Here we look for a biaxial strain in the (001) plane that brings the density of GaSb (zinc blende) to 5.296 g/cm³. The tolerance is 0.010 g/cm³. The runs use PBEsol in CP2K. Pick from -2.4, -1.2, 0, +1.2 and +2.4 %. Those are the only settings we can run.

First run: at -1.2 %, we get 5.494 g/cm³. The last value was too high. Since stretching a crystal usually lowers its density, the right move is toward 0 %. The result there is 5.421 g/cm³. A straight line through the last two points meets the target at roughly +2.1 %. So we try +2.4 % next. The result is 5.289 g/cm³. That is within the tolerance, so the search stops here.

For reference, the table collects every run described so far. They appear in the order they were made.

| strain (%) | density (g/cm³) |
|---|---|
| -1.2 | 5.494 |
| 0 | 5.421 |
| 2.4 | 5.289 |